# Search among crystals that contain magnesium for a wanted minimum direct gap

The question was which of 11 crystals that contain magnesium would give a minimum direct gap of 5.6 eV, with a tolerance of 0.2 eV. Candidates were calculated one after the other with PBEsol0 in VASP 6.6.1. The crystal structures had been relaxed beforehand with r2SCAN.

Before the search, the mean atomic mass of every candidate was already known. The values are listed here.

```
candidate   structure  mean atomic mass (u)
MgO          P4_2/mnm                    20
Ba2MgWO6        Fm-3m                    58
Mg4Se3S         P-43m                    46
MgAu2GeSe4      I-42m                   101
MgZn2Te3           Cm                    90
MgTiO3           P4mm                    24
MgWPb2O6        Fm-3m                    72
MgHfO3           P4mm                    50
MgHgTeSe          R3m                   108
MgZrO3           P4mm                    33
MgCu2GeSe4      I-42m                    67
```

The choice of the next candidate followed earlier results for crystals that contain magnesium, in which a higher mean atomic mass was mostly accompanied by a smaller minimum direct gap.

The calculation for the first candidate, MgWPb2O6, gave 4.6 eV.

With the result too low, we chose Ba2MgWO6, whose mean atomic mass of 58 u was lower. Its calculation gave 5.0 eV.

A linear estimate based on the last two results gave a mean atomic mass of about 37 u. MgZrO3, with 33 u, came nearest of the candidates left and gave 4.9 eV.

Against expectation from the rule of thumb, the value for MgZrO3 moved away from the target, so other factors besides mean atomic mass played a part. The search was continued. Because the last result was too low, MgO, with a lower mean atomic mass of 20 u, was calculated next and gave 5.8 eV.

That result matched 5.6 eV within the tolerance, so the search stopped after four runs.